**Search among crystals of space group P4/nmm that contain germanium for a given elastic constant C12**

This search covers 8 crystals of space group P4/nmm that contain germanium, and the aim is an elastic constant C12 of 124 GPa within 4 GPa. Candidates are calculated one by one with r2SCAN in the unnamed plane-wave code.

The table below lists the mean nearest-neighbour distance for each candidate, taken from earlier calculations.

| candidate | mean nearest-neighbour distance (Å) |
|---|---|
| RuSiGe | 2.419 |
| NaZnGe | 2.735 |
| MoSiGe | 2.594 |
| WSiGe | 2.590 |
| TiRuGe | 2.586 |
| ZrGeTe | 2.868 |
| VSiGe | 2.573 |
| TaRuGe | 2.609 |

Earlier results for crystals of space group P4/nmm that contain germanium show that those with a larger mean nearest-neighbour distance mostly have a lower elastic constant C12, and this guides the choice. A first calculation, for VSiGe, yields an elastic constant C12 of 154 GPa. Since the result is above the target, the next candidate has a larger mean nearest-neighbour distance. The choice is TaRuGe (2.609 Å), which gives 124 GPa. Thus the crystal being looked for is found after two runs.